### Finding the strain along [0001] under uniaxial stress that gives Zn2Cd5HgSe8 (P3m1) a chosen density

We want to find the strain along [0001] under uniaxial stress at which Zn2Cd5HgSe8 (P3m1) has a density of 5.574 g/cm³, within 0.004 g/cm³. To find it, we use calculations with PBE, carried out in VASP. Calculations are available only at the following settings: -2, -1, 0, +1 and +2 %.

A first run at -1 % yields 5.598 g/cm³.

The value so far is too high. Since stretching a crystal usually lowers its density, the next setting should lie on the side this indicates, so we try +1 %. It gives 5.554 g/cm³.

From a straight line through the two most recent results, the target lies at about +0.1 %. So the next run is at 0 %, the nearest available setting. It gives 5.576 g/cm³.

With this, the target of 5.574 g/cm³ is met within the tolerance, and the search is complete.